This section shows how to search a set of 13 crystals that contain tellurium for an elastic constant C11 of 71 GPa, within 2 GPa. The elastic constant C11 of each candidate is calculated in turn with PBE+D3(BJ) in SIESTA.

The table below lists the mean nearest-neighbour distance of each candidate, as known from earlier calculations.

\begin{tabular}{lr}
\hline
candidate & mean nearest-neighbour distance (Å) \\
\hline
MgZn3Te2S2 (P3m1) & 2.487 \\
MgZnCd2Te4 (I-4) & 2.723 \\
ZnHgTeSe (P3m1) & 2.575 \\
MgZnCdHgTe4 (I-4) & 2.724 \\
Mg3Ag2Te4 (P-43m) & 2.812 \\
Ga2TeSe (P-3m1) & 2.530 \\
ZnCdTe2 (P3m1) & 2.709 \\
Na2Cd3Te4 (P-43m) & 2.889 \\
BaLiTeF (P4/nmm) & 2.719 \\
Ga2TeSe (P-6m2) & 2.534 \\
Cd2TeSe (P3m1) & 2.683 \\
MgZnHg2Te4 (I-4) & 2.727 \\
MgTe (zinc blende) & 2.795 \\
\hline
\end{tabular}

Within crystals that contain tellurium, earlier results show that the elastic constant C11 is mostly lower when the mean nearest-neighbour distance is larger. This observation guides the choice that follows. Our starting candidate is ZnCdTe2, whose elastic constant C11 is found to be 66 GPa. The result falls short of the target. Following the rule of thumb, we move to a smaller mean nearest-neighbour distance and calculate Cd2TeSe, whose mean nearest-neighbour distance is 2.683 Å. The result is 60 GPa. The value for Cd2TeSe lies further from the target than before, so the mean nearest-neighbour distance cannot be the only consideration. We nevertheless continue with the search. Since the value is too low, the next candidate should have a smaller mean nearest-neighbour distance. We take ZnHgTeSe (2.575 Å) and find 70 GPa. Since the value lies within the tolerance, this is the crystal we set out to find. In total the search required three runs.